On the pressure required for a given lattice parameter a of WB (Cmcm)

The question is at which pressure the lattice parameter a of WB (Cmcm) reaches 3.141 Å, within 0.003 Å. I approached it with r2SCAN calculations in GPAW. No settings other than 0, 5, 10 and 20 GPa can be used for the runs.

At 0 GPa, the calculation gives 3.162 Å.

Because pressure usually shortens the lattice parameters, and the current value is too high, the appropriate next step is 10 GPa. The run there gives 3.133 Å.

A straight line through the last two runs reaches the target at about 7.2 GPa. The nearest available setting is 5 GPa, which gave 3.147 Å.

Between 5 GPa and 10 GPa, two adjacent settings, the result passes the target of 3.141 Å, but neither lies within the tolerance. The search therefore concludes without a match. The nearest result is that of 5 GPa, at 3.147 Å, and a straight line between the two results suggests the target would be reached at approximately 7.1 GPa.